## Searching crystals of three elements for a target minimum optical phonon frequency

The task is to find, among 11 crystals of three elements, a crystal whose minimum optical phonon frequency lies within 4.00 cm⁻¹ of 190.69 cm⁻¹. Candidates are calculated one after the other with PBEsol in the unnamed code.

Earlier calculations give the following bulk modulus for each of the candidates.

| candidate | structure | bulk modulus (GPa) |
|---|---|---|
| K2Na3I5 | I4/mmm | 14.30 |
| Cd6SeS5 | P-62m | 79.75 |
| Zn3CdO4 | P-4m2 | 133.91 |
| Ga3AlAs4 | P-4m2 | 70.27 |
| IrRuO4 | Cmmm | 292.95 |
| Na2Ag3Cl5 | C2/m | 41.41 |
| Ti3GaC2 | P6_3/mmc | 173.47 |
| ZrTiGe | P-62m | 141.42 |
| Ti3Co4Ag | R-3m | 195.67 |
| NbAl10W | P312 | 122.22 |
| MoSnO4 | I4_1md | 216.94 |

The search is guided by earlier results for crystals of three elements, in which those with a higher bulk modulus mostly also have a higher minimum optical phonon frequency. The first result is that of Zn3CdO4: 63.24 cm⁻¹. The result lies below the target. The next candidate therefore has a higher bulk modulus: IrRuO4, at 292.95 GPa, which gives 189.43 cm⁻¹. This crystal is the one that was looked for, and the search ends after two runs.